The question addressed is at which share of Ge replaced by Si the lattice parameter b of Ti2TaPd3Ge3 (Amm2) comes to 11.253 Å, within 0.010 Å. It is answered with r2SCAN calculations in GPAW 26.7.0. Runs are restricted to 0, 33.3, 66.7 and 100 %.

The search is started at 100 %, where 11.088 Å is obtained.

33.3 % was chosen next and gave 11.247 Å. It was selected because the first run, made at an extreme setting, gave a value that was too low, which leaves only the settings on one side.

With this, 11.253 Å is reached within the tolerance, and no further setting is tried.